**Finding the number of layers that gives WSe2 (P6_3/mmc) a chosen ionisation energy**

This search looks for the number of layers that gives WSe2 (P6_3/mmc) an ionisation energy of 5.13 eV. The tolerance is 0.01 eV. Each run uses LDA in GPAW 26.7.0. Before these calculations, the structures had been relaxed with rev-vdW-DF2. The search is limited to 1, 2, 3 and 5 layers. Runs cannot be made at any other setting.

The search starts at 2 layers. The result is 5.27 eV. Too high so far. To find the direction, the next run is at 1 layer. The result is 5.36 eV. Wrong direction. The next run goes to the other side, at 5 layers. It gives 5.13 eV. This is within the tolerance. The search ends.